At which biaxial strain in the (0001) plane does the density of Ir3RuO8 (R-3) reach 11.631 g/cm³, within 0.020 g/cm³? Answered by PBE calculations in Quantum ESPRESSO 7.5. Choice of setting is restricted to -2.4, -1.6, -0.8 and 0 %.

First run at 0 %: 11.279 g/cm³. The value is too low. Since stretching a crystal usually lowers its density, the next setting is −0.8 %, which gives 11.396 g/cm³.

A straight line through the last two runs reaches the target near −2.41 %. The nearest available setting is −2.4 %, which gives 11.637 g/cm³. That meets the target of 11.631 g/cm³ within tolerance after three runs. Search complete.